Among 10 crystals of space group Cmmm that contain fluorine, we look for a formation energy of -2.87 eV/atom, within 0.05 eV/atom. One candidate at a time, SevenNet-0 calculations in SevenNet give the formation energy.

The following table gives the volume per atom of the candidates, taken from earlier calculations.

```
candidate  volume per atom (Å³)
Cs4HCl2F                 35.613
Na2ScTe2F                26.185
Na2AgF4                  16.258
MgZnF4                   11.776
NbSb2O7F                 12.619
Na2YSe2F                 24.274
RbKAl2F8                 14.115
K2BiSbF12                18.334
Li2AgF4                  12.890
K2AgF4                   19.431
```

Earlier results for crystals of space group Cmmm that contain fluorine suggest a rule of thumb. If the volume per atom is larger, the formation energy is mostly higher as well, and this steers the search. We start with Na2ScTe2F, which gives -1.55 eV/atom. Since the value is too high, we try MgZnF4, which has a smaller volume per atom (11.776 Å³). It gives -2.89 eV/atom. The search therefore ends with this crystal as the one we are looking for.